**Screening of crystals of space group Pm-3m for a given Young's modulus**

Which of 17 crystals of space group Pm-3m has a Young's modulus of 177.89 GPa, within 20.00 GPa? Candidates are run in turn with PBEsol in SIESTA. Table of mean nearest-neighbour distances for all candidates, taken from earlier calculations:

```
candidate  mean nearest-neighbour distance (Å)
KNa3H4                                  2.5284
Ca3GeO                                  2.5351
K3AgBr4                                 3.1512
NbO                                     2.0973
Sr4SeS3                                 3.0235
Ca3SiO                                  2.5247
Cu3IO                                   2.2612
Sc3InN4                                 2.2648
Lu3TlC                                  2.5529
ScHg3C                                  2.4668
Rb4IF3                                  3.1869
Pt4SeS3                                 2.5271
Zr4C3N                                  2.3237
CaSn3Se4                                2.9909
Cd3SnS4                                 2.7487
K3IO                                    2.8510
Ca3CO                                   2.4240
```

The choice of candidates follows a trend seen earlier for crystals of space group Pm-3m. Where the mean nearest-neighbour distance is larger, the Young's modulus is mostly lower.

The first candidate is Sr4SeS3. Its Young's modulus comes out as 82.32 GPa.

This is too low, so a crystal with a smaller mean nearest-neighbour distance is next: Cd3SnS4, with 2.7487 Å. It gives 96.32 GPa.

The result is too low. Lu3TlC, with a smaller mean nearest-neighbour distance (2.5529 Å), follows and gives 186.49 GPa.

That matches the target of 177.89 GPa, so this crystal is the one sought. The search is complete after three runs.